Hunting through crystals that contain rubidium for a target volume per atom

My aim was a crystal with a volume per atom of 14.0 Å³, within 1.0 Å³, chosen from 11 crystals that contain rubidium. I calculated each candidate's volume per atom in turn with PET-MAD-S 1.6 in UPET.

Each candidate's mean atomic mass was available before the search:

| candidate | structure | mean atomic mass (u) |
|---|---|---|
| Rb5PBr2 | P4/mmm | 77.3 |
| RbK2BiF6 | Fm-3m | 48.7 |
| RbSnAs | P6_3mc | 93.0 |
| RbAlF4 | P4/mbm | 31.4 |
| Rb2Sn2H5Br | P4/mmm | 49.3 |
| Rb2NaSbCl6 | Fm-3m | 52.8 |
| Cs2Rb2BrCl3 | P4mm | 77.9 |
| RbLaZr2O6 | Amm2 | 50.3 |
| Rb2PtF6 | P-3m1 | 53.3 |
| RbF | P6_3/mmc | 52.2 |
| RbBr | rock salt | 82.7 |

In earlier results for crystals that contain rubidium, a higher mean atomic mass is mostly paired with a larger volume per atom. I used that pattern to decide which candidate to try.

First up is Cs2Rb2BrCl3, with a volume per atom of 34.2 Å³.

The value is too high, so the next candidate has a lower mean atomic mass: RbLaZr2O6, at 50.3 u, giving 14.4 Å³.

This crystal fits the target of 14.0 Å³, and I stopped there after two runs.